Finding the biaxial strain in the (001) plane at which BaSrHf2O6 (Fm-3m) reaches a target mean nearest-neighbour distance

Here the task is to tune the biaxial strain in the (001) plane until the mean nearest-neighbour distance of BaSrHf2O6 (Fm-3m) is 2.213 Å, within 0.003 Å. The runs are done with PBEsol in Quantum ESPRESSO. Keep in mind that runs exist for -3, -1.5, 0, +1.5 and +3 % only.

At 0 %, the first calculation gives 2.239 Å. At this point the result is too high, and stretching a crystal usually moves its atoms apart. The search therefore continues with −3 %, which yields 2.190 Å. Fitting a straight line through the last two runs gives about −1.6 % for the target. The next run is therefore at −1.5 %, the nearest available setting, and gives 2.214 Å. This lies within the tolerance of the target, so no further runs are needed.